The search covers 14 films that contain magnesium. The goal is a band gap of 2.707 eV, within 0.100 eV. Each candidate is calculated in turn with PBEsol in the unnamed code. The candidates and their mean nearest-neighbour distances from earlier calculations are listed in the table.

```
candidate          crystal structure                     film  mean nearest-neighbour distance (Å)
Mg2Zn4Te3S3(010)                  Cm                    6.2 Å                                2.365
MgO(110)                           –  10 Å, Mg at the surface                                2.051
MgSc2GeO6(010)                P2_1/c                    5.3 Å                                1.890
Mg6Se5S(010)                    C2/m                   11.5 Å                                2.590
MgZn2N2(11-20)                 P-3m1                    6.6 Å                                1.886
Mg2SbN3(110)                  Cmc2_1                    5.1 Å                                1.972
MgGa3Ni4(10-10)                 R-3m                    3.6 Å                                2.363
MgZnO2(010)                   Pmc2_1                   11.2 Å                                1.930
Li4MgHg2Ge(11-20)                R3m                   11.4 Å                                2.704
MgFeF4(100)                     Cmmm                   10.0 Å                                1.976
MgAg2GeTe4(100)                I-42m                   15.8 Å                                2.649
MgSc(110)                  CsCl type                   10.1 Å                                3.070
Sr2MgB2O6(100)                  C2/m                    3.9 Å                                1.649
Mg2TaN3(010)                    C2/m                    4.6 Å                                2.068
```

For films that contain magnesium, earlier results link mean nearest-neighbour distance and band gap. A larger mean nearest-neighbour distance usually comes with a smaller band gap. The next candidate is chosen on this basis.

The search starts with Mg2TaN3(010), whose band gap is 0.000 eV.

The value is too low. So the next pick is MgZn2N2(11-20), whose mean nearest-neighbour distance is smaller, at 1.886 Å. It gives 0.695 eV.

The result is below the target, so a crystal with a smaller mean nearest-neighbour distance comes next. This is Sr2MgB2O6(100), with 1.649 Å. Its result is 2.739 eV.

This crystal matches the target. The search ends after three runs.